We searched 11 films with (11-20) faces for a surface energy of 1.57 J/m² (tolerance 0.05 J/m²), calculating one candidate after another with PET-OMat-S in UPET 0.3.1. Earlier calculations give the mean nearest-neighbour distance of each candidate:

```
candidate        crystal structure    film  mean nearest-neighbour distance (Å)
Ga3SbAsP(11-20)               P3m1   4.1 Å                               2.4206
VMnC2(11-20)                 P-6m2   8.0 Å                               1.9486
NaBiS2(11-20)                 R-3m   8.0 Å                               2.6418
MnNiTe2(11-20)                R-3m   5.7 Å                               2.6089
NiAuSn2(11-20)               P-3m1  10.4 Å                               2.6062
InAs(11-20)               wurtzite  10.7 Å                               2.6622
CoNi2Si6(11-20)              P-3m1   7.5 Å                               2.3105
NaScO2(11-20)                 R-3m   4.7 Å                               2.1270
IrRuSi4(11-20)                R-3m   4.0 Å                               2.3751
Cu4Ag3Pt(11-20)                R3m   6.8 Å                               2.5829
Ga2AsP(11-20)                  R3m   6.0 Å                               2.3934
```

Among earlier results for films with (11-20) faces, those with a larger mean nearest-neighbour distance mostly have a lower surface energy, which guides the choice here.

For NaBiS2(11-20), the first candidate, the surface energy is 0.34 J/m². Below the target, hence a smaller mean nearest-neighbour distance: CoNi2Si6(11-20), with 2.3105 Å, gives 1.37 J/m². The result is below the target, so we moved to NaScO2(11-20), whose mean nearest-neighbour distance is smaller at 2.1270 Å. It gives 1.57 J/m². So this is the one, and the search is complete after three runs.